This search addresses the share of Cd replaced by Ca at which CdO (rock salt) attains a heat capacity at 300 K of 21.51 J/(K·mol of atoms) (tolerance 0.07 J/(K·mol of atoms)), using UPET 0.3.1 at the PET-OMAD-S level. No settings other than 0, 25, 50, 75 and 100 % were available for the calculations.

An initial run at 0 % yields 22.86 J/(K·mol of atoms).

The value from the first run at an extreme setting was found to be too high, which left settings on one side only. 50 % was taken next and gave 22.18 J/(K·mol of atoms).

A linear estimate from the last two runs places the target near 99 %, so the closest available setting, 100 %, is used next and yields 21.55 J/(K·mol of atoms).

This result is within the tolerance, so the search was concluded.

Every run is reported in the table below in the order in which it was made.

```
share replaced (%)  isobaric heat capacity at 300 K (J/(K·mol of atoms))
0                                                                  22.86
50                                                                 22.18
100                                                                21.55
```